This brief looks among 11 single layers for one with an ionisation energy of 5.60 eV, with a tolerance of 0.10 eV. Runs use r2SCAN+rVV10 in the unnamed plane-wave code, one candidate at a time.

For each candidate, the band gap is already known from earlier calculations:

| candidate | band gap (eV) |
|---|---|
| MgCl2 | 7.027 |
| BP | 1.076 |
| NiCl2 | 2.339 |
| Bi2Te3 | 1.298 |
| BSb | 0.444 |
| CdNiCl4 | 2.583 |
| CrBr2 | 0.985 |
| AlGa2N3 | 3.068 |
| BAs | 0.977 |
| MnNiCl4 | 1.599 |
| BN | 5.182 |

Within single layers, earlier results link a larger band gap to a higher ionisation energy in most cases. I let this steer the search.

The first candidate is NiCl2, and its ionisation energy comes out as 7.26 eV. Too high. I pick BSb, with a smaller band gap of 0.444 eV, and get 4.67 eV. Fitting a straight line to the last two results gives a band gap of about 1.124 eV. The nearest candidate left is BP, at 1.076 eV, which gives 5.27 eV. The linear estimate from the last two runs is a band gap near 1.424 eV. The closest remaining candidate is Bi2Te3, at 1.298 eV. It gives 5.63 eV. It matches the target of 5.60 eV, and I stop after four runs.